## Worked exercise: screening crystals that contain silicon for a given band gap

We searched among 10 crystals that contain silicon for one with a band gap of 8.2 eV, within 0.3 eV, calculating the band gap of one candidate at a time with PBE0@PBE in GPAW. The structures used here had first been relaxed with a different method, r2SCAN.

The mean atomic mass of each candidate was already known and was listed in the table below.

```
candidate,structure,mean atomic mass (u)
SiGeO4,I-4,27.45
SiGe2,I-4m2,57.78
SnSiO4,Pc,35.13
Mg2SiGeP4,I-4,34.15
Cs2SiF6,Fm-3m,45.32
HfSiGe2Sn4O16,Fmmm,45.11
SiGe5,Imm2,65.21
SnSiO4,P2_12_12,35.13
SiO2,P4_12_12,20.03
Al2Si2O7,C2/c,20.19
```

The choice was guided by earlier results for crystals that contain silicon: among them, a higher mean atomic mass mostly came with a smaller band gap.

The first candidate was HfSiGe2Sn4O16, whose band gap came out as 4.0 eV.

The last value fell short of the target, so SiGeO4, with its lower mean atomic mass of 27.45 u, was calculated next, giving 7.6 eV.

Drawing a straight line through the last two results, we estimated that the target lay at a mean atomic mass of about 24.51 u. The closest remaining candidate was Al2Si2O7 (20.19 u), which gave 8.0 eV.

The result was within the tolerance of the target, which identified this crystal as the one sought.